Adjusting thickness of a film with (0001) faces to reach a chosen minimum direct gap in GeO2 (P3_221)

I wanted to find the thickness of a film with (0001) faces at which the minimum direct gap of GeO2 (P3_221) reaches 3.58 eV, within 0.04 eV, using PBEsol calculations in CP2K 2026.2. My runs are restricted to a fixed set of settings, namely 5.7, 7.6, 9.5 and 11.4 Å.

The first run, at 7.6 Å, gave 2.62 eV. The value is below the target. To find the direction, I tried 9.5 Å, which gave 3.48 eV. I continued in the same direction to 11.4 Å, since the previous step had not gone far enough. It gave 3.58 eV. The result lies within the tolerance of the target, so no further runs are needed.

The table below lists all runs described above in the order in which I made them.

```
thickness (Å),minimum direct gap (eV)
7.6,2.62
9.5,3.48
11.4,3.58
```